### Looking for a crystal with a chosen minimum direct gap among crystals that contain aluminium

The question here was which of the 15 crystals that contain aluminium reaches a minimum direct gap of 3.63 eV to within 0.10 eV. I used rVV10 in VASP 6.6.1 and calculated the candidates one after the other. The table below lists the formation energy of each candidate, taken from earlier calculations.

| candidate | structure | formation energy (eV/atom) |
|---|---|---|
| MgAl2Se4 | R-3m | -0.96 |
| GaAl3N4 | P-43m | -1.27 |
| AlGaIn2S4 | I-42m | -0.80 |
| AlBN2 | Amm2 | -0.89 |
| AlB5N6 | P-6m2 | -0.83 |
| AlB2AsN2 | Cm | -0.44 |
| AlN | zinc blende | -1.52 |
| AlN | P-6m2 | -1.10 |
| AlB2N3 | Fmm2 | -1.13 |
| AlB5P6 | P-62m | 0.03 |
| Al2In2BN5 | R3m | -0.46 |
| AlB2PN2 | Cm | -0.59 |
| AlBN2 | C2/m | -0.92 |
| AlN | WC type | -0.65 |
| AlBN2 | Cm | -0.86 |

Among crystals that contain aluminium, a higher formation energy mostly goes with a smaller minimum direct gap, according to earlier results. This helped me decide which candidate to try.

The search started with AlB2AsN2, whose minimum direct gap turned out to be 1.41 eV. This was too low, so I chose a crystal with a lower formation energy next: AlB2N3, whose formation energy is -1.13 eV/atom. It gave 3.65 eV. So this is the crystal I was searching for, and I stopped at this point.